The aim is a mean nearest-neighbour distance of 2.1129 Å (tolerance 0.0004 Å) for MgZnO2 (P4/mmm), to be reached by varying the thickness of a film with (110) faces. Calculations use PBEsol in SIESTA. Only the settings 6.3, 8.4, 10.5 and 12.6 Å are admissible for the calculations.

The search begins at 8.4 Å, with a result of 2.1112 Å. The value is too low. To learn which way to move, a second run at 12.6 Å is made, giving 2.1161 Å. The target lies between the results at 8.4 Å and 12.6 Å, so 10.5 Å is next. It gives 2.1131 Å. The result is close enough to the target of 2.1129 Å, so no further runs are needed.